# Searching crystals that contain germanium for the desired minimum direct gap

Among 11 crystals that contain germanium, the one with a minimum direct gap of 4.87 eV, within 0.20 eV, was sought by calculating one candidate after another with r2SCAN in GPAW 26.7.0. Earlier calculations give the volume per atom of every candidate, and these values are collected in the following table.

| candidate | structure | volume per atom (Å³) |
|---|---|---|
| Rb2GeF6 | Fm-3m | 16.9 |
| Si3GeSn2N8 | Pm | 12.6 |
| Si5Ge | P-6m2 | 20.6 |
| Si2GeCO8 | C2 | 11.7 |
| ZrGeSn2Se4S4 | C2 | 29.9 |
| Si4Ge3Sn | Pmm2 | 22.8 |
| Mg4SiGeO8 | P3m1 | 10.8 |
| Hf3Ge3N8 | C2 | 12.5 |
| AlGeP | P3m1 | 21.4 |
| LiAlGe | half-Heusler | 17.9 |
| CdCu2GeTe4 | I-42m | 28.5 |

Earlier results for crystals that contain germanium show that those with a larger volume per atom mostly have a smaller minimum direct gap, and this guided the choice of candidates. Hf3Ge3N8 is taken first, and its minimum direct gap comes to 2.16 eV. The value is too low, which points to a crystal with a smaller volume per atom, and Mg4SiGeO8, whose volume per atom is 10.8 Å³, yields 4.82 eV. The value is close enough to 4.87 eV to identify this crystal as the one sought, after two runs.